The question is which of 9 crystals that contain strontium has a mean nearest-neighbour distance of 2.103 Å, within 0.030 Å. We calculate the mean nearest-neighbour distance one candidate at a time with PBE in SIESTA.

For reference, the known values of mean atomic mass are:

| candidate | mean atomic mass (u) |
|---|---|
| SrLi2TaNbS7 (Cmmm) | 50.0 |
| SrSi (Cmcm) | 57.9 |
| SrGa2Sn2 (Imm2) | 92.9 |
| SrCaHfGeO6 (F-43m) | 47.5 |
| Sr2ZnMoO6 (I4/m) | 43.3 |
| BaSrRu2O6 (Amm2) | 52.3 |
| Sr2CuI2Cl4 (I4/mmm) | 70.5 |
| SrCuO2 (P4/mmm) | 45.8 |
| SrZn2As2 (P-3m1) | 73.6 |

Within crystals that contain strontium, the mean nearest-neighbour distance is mostly larger when the mean atomic mass is higher, based on earlier results. We lean on that here.

For the first candidate, SrZn2As2, the mean nearest-neighbour distance is 2.699 Å. Above target, so on to SrCuO2, where the mean atomic mass is lower (45.8 u). It gives 2.149 Å. The straight line through the two most recent results hits the target at about 43.5 u in mean atomic mass. Nearest remaining is Sr2ZnMoO6, at 43.3 u, giving 2.087 Å. That matches the target of 2.103 Å, and the search ends with this crystal.